At which biaxial strain in the (100) plane does the density of CoGeSnO4 (Pm) come to 4.46 g/cm³, within 0.01 g/cm³? This is determined here with PET-OMat-S calculations carried out in UPET. For this question, the available settings are -3.6, -2.4, -1.2 and 0 %. Runs at any setting in between cannot be made.

The initial run is made at 0 % and gives 4.27 g/cm³. So far the value is too low. Since stretching a crystal usually lowers its density, the next setting should lie on the side that corrects this, and -2.4 % was chosen. It gave 4.36 g/cm³. The change was in the right direction, though too small, and the setting is therefore taken further, to -3.6 %. The result is 4.46 g/cm³. With this result the target of 4.46 g/cm³ is met within the tolerance, and the search ends.